**Locating a specified minimum direct gap among crystals of two elements**

Objective: identify which of 10 crystals of two elements has a minimum direct gap of 4.29 eV, within 0.20 eV. The minimum direct gap is calculated with PBE in CP2K 2026.2, one candidate at a time.

Known mean atomic mass for all candidates:

| candidate | mean atomic mass (u) |
|---|---|
| Na3P (P6_3/mmc) | 25.0 |
| Sc2O3 (C2/m) | 27.6 |
| Sc2O3 (P-42_1c) | 27.6 |
| SiO2 (P6_522) | 20.0 |
| Zr3N4 (I-43d) | 47.1 |
| Li3Bi (Fm-3m) | 57.4 |
| RuSi (P2_13) | 64.6 |
| SiO2 (C2/m) | 20.0 |
| CdAs2 (Pna2_1) | 87.4 |
| RuP2 (Pnnm) | 54.3 |

Within crystals of two elements, earlier results link a higher mean atomic mass to a smaller minimum direct gap in most cases. The selection relies on this. Candidate 1: Zr3N4. Result: 1.66 eV. The result is below the target, so the next candidate has a lower mean atomic mass: SiO2 (P6_522), at 20.0 u. It gives 5.76 eV. The result is above the target, so the next candidate has a higher mean atomic mass: Sc2O3 (C2/m), at 27.6 u. It gives 4.39 eV. The target of 4.29 eV is met by this crystal, and the search stops here.